## Tuning the minimum direct gap of BaTiO3 (cubic perovskite) by pressure

For BaTiO3 (cubic perovskite), we look for the pressure that gives a minimum direct gap of 2.364 eV within 0.005 eV, using r2SCAN calculations in GPAW. The setup permits runs at 0, 4, 8, 12 and 16 GPa. No intermediate or further settings enter the calculation.

We begin with a run at 16 GPa. It gives 2.381 eV. With the first setting at the edge of the range and its value too high, the search has only one direction to go. It proceeds to 12 GPa, which gives 2.363 eV. With this result inside the tolerance around the target of 2.364 eV, the search concludes after two runs.